I want to find, among 9 films that contain carbon, one with an ionisation energy of 5.32 eV, within 0.10 eV. I compute the candidates one after another with PBEsol in VASP.

Known values of the band gap, from earlier calculations, for each candidate:

| candidate | crystal structure | film | band gap (eV) |
|---|---|---|---|
| Al2CO(11-20) | R3m | 6.5 Å | 0.3 |
| SiC(10-10) | P6_3mc | 8.0 Å, H-capped | 2.6 |
| K3Ca3Se2C3O7F3(11-20) | – | 8 Å, Se at the surface | 2.9 |
| LaLuCO(11-20) | R3m | 3.6 Å | 0.4 |
| HfC(110) | zinc blende | 14.1 Å | 0.1 |
| CsCNO(100) | Pnma | 11.7 Å | 4.4 |
| RbPC2N2(100) | – | 9 Å, P at the surface | 2.8 |
| TiSiGeC(11-20) | P3m1 | 5.4 Å | 0.5 |
| CO2(001) | P4_12_12 | 4.2 Å | 5.3 |

Among films that contain carbon, a larger band gap has mostly gone with a higher ionisation energy in earlier results. I let this guide my choice.

I start with TiSiGeC(11-20). Its ionisation energy comes out as 4.69 eV. Since the result falls short of the target, I choose SiC(10-10), with a larger band gap of 2.6 eV. It yields 5.00 eV. Linear estimate from the last two results: the target at a band gap near 4.8 eV. The closest remaining candidate is CsCNO(100), with 4.4 eV, and it yields 5.84 eV. A straight line through the last two results puts the target at a band gap of about 3.3 eV. Among the remaining candidates, K3Ca3Se2C3O7F3(11-20) comes nearest (2.9 eV). It gives 5.08 eV. After four runs I end the search here. By the results so far and the rule I followed, the band gap of the wanted crystal should lie between 2.9 eV and 4.4 eV. None of the remaining candidates has a value in that range. The nearest I came was 5.08 eV, for K3Ca3Se2C3O7F3(11-20).